## Screening crystals that contain tantalum by their density of states near the Fermi level

Which of these 12 crystals that contain tantalum has a density of states near the Fermi level of 1.1 states/eV per atom, within 0.1 states/eV per atom? The density of states near the Fermi level is calculated for one candidate at a time with PBE in GPAW. Here is the mean nearest-neighbour distance of each candidate, from earlier calculations.

| candidate | structure | mean nearest-neighbour distance (Å) |
|---|---|---|
| TaNb2C3 | I4/mmm | 2.225 |
| TaWSiC | R3m | 2.280 |
| TaAl2Cu | I4/mmm | 2.697 |
| HfTa3Si2Ge2 | Pm | 2.593 |
| TaGe2Pb2C | P3m1 | 2.508 |
| TaWCN | Cm | 2.201 |
| Ta2NbV2C5 | Cm | 2.124 |
| HfTa2NbSi4 | Pmm2 | 2.665 |
| MgTa3 | Pm-3n | 2.722 |
| Ta4NbVC4 | C2/m | 2.162 |
| TiTaGe4 | F222 | 2.649 |
| Ta2WSi4Ge2 | C2 | 2.580 |

Earlier results for crystals that contain tantalum show that those with a larger mean nearest-neighbour distance mostly have a higher density of states near the Fermi level. We use this to choose the next candidate.

For TaWCN, the first candidate, the calculation gives 0.1 states/eV per atom. That is below the target. A crystal with a larger mean nearest-neighbour distance should help, so TaAl2Cu (2.697 Å) is next, giving 1.1 states/eV per atom. Found it after two runs. The search ends.